## Identifying a crystal with the required density from among crystals with the rutile structure

Which of 12 crystals with the rutile structure has a density of 7.5 g/cm³, within 0.3 g/cm³? Candidates are calculated one by one, using PBE in the unnamed plane-wave code.

The candidates and their known mean atomic masses are listed below.

```
candidate  mean atomic mass (u)
BaF2                       58.4
Sr2P                       68.7
PN2                        19.7
Co2O                       44.6
SnPb2                     177.7
ScCd2                      89.9
IrF2                       76.7
CsH2                       45.0
Rb2Al                      66.0
GaP2                       43.9
Mg2O                       21.5
HfPt2                     189.6
```

For crystals with the rutile structure, previous results indicate that the density is mostly higher where the mean atomic mass is higher. The choice of the next candidate follows this trend.

The first calculation, for CsH2, yields 1.6 g/cm³. Next comes SnPb2, chosen for its higher mean atomic mass of 177.7 u because the last result was too low, and it yields 7.5 g/cm³. This crystal meets the requirement, and no further candidates need checking.